A wanted mean nearest-neighbour distance for NbMoTe4 (P-6m2) by adjusting the biaxial strain in the (0001) plane

The question is which biaxial strain in the (0001) plane gives NbMoTe4 (P-6m2) a mean nearest-neighbour distance of 2.7724 Å, with a tolerance of 0.0020 Å. rev-vdW-DF2 calculations in VASP 6.6.1 settle it. The choice is limited to 0, +1.2, +2.4 and +3.6 %, since calculations are possible at these settings and at no others.

The search begins at +2.4 %, with a result of 2.7842 Å. It is known that stretching a crystal usually moves its atoms apart. Because the current value is too high, the next run used +1.2 % and obtained 2.7755 Å.

The step helped but fell short. Further on, at 0 %, the result is 2.7677 Å. No setting reaches the target. The neighbouring settings 0 % and +1.2 % bracket 2.7724 Å, but neither result is within the tolerance. The closer one is +1.2 %, at 2.7755 Å, and a straight line between the two results would reach the target at about +0.7 %.